Using PBEsol in VASP 6.6.1, we search for the share of Al replaced by B that brings the bulk modulus of AlN (wurtzite) to 305.7 GPa, accepting any result within 9.0 GPa. The setup allows runs at 0, 50, 75 and 100 % only, and nothing in between.

Our first calculation was done at 0 %. It gives 202.2 GPa. The first run already used the setting at the end of the range, and its value came out too low. Only settings on one side remain, so the next run used 50 %, which gave 262.9 GPa.

A linear estimate from the two most recent runs gives about 85 %. The nearest available setting is 75 %, which yields 308.3 GPa. The target is met at 75 % with 308.3 GPa. In total the search needed three runs.